# Finding the pressure that sets the band gap of ZrPtS4 (P2/c)

For ZrPtS4 (P2/c), we search for the pressure that gives a band gap of 0.786 eV within 0.020 eV. The runs use optB88-vdW in CP2K. All geometries had been optimized with PBE+D3(BJ) before this work. Calculations are available only at 0, 1, 2 and 4 GPa.

A first run at 0 GPa yields 0.903 eV. The search began at an end of the available settings. That result exceeds the target. The next candidate is 2 GPa, on the only side left. It yields 0.685 eV. Drawing a straight line through the last two results points to about 1.1 GPa. At the nearest setting, 1 GPa, the result is 0.800 eV. This value is close enough to 0.786 eV. The search is complete after three runs.